This search looks for the biaxial strain in the (100) plane that gives SbAs7 (Pm) a density of 6.066 g/cm³, within 0.005 g/cm³. All runs use PBE+D3(BJ) in the unnamed code. The available settings are 0, +0.5, +1 and +1.5 %. No others can be run.

The search starts at 0 %, which gives 6.099 g/cm³. Stretching a crystal usually lowers its density. The value so far is too high. So +1 % is tried next. It gives 6.032 g/cm³. The last two points on a straight line give about +0.49 % for the target. The run goes to +0.5 %, the nearest option, and gives 6.065 g/cm³. The value is within the tolerance. The target was 6.066 g/cm³. Runs made: three runs.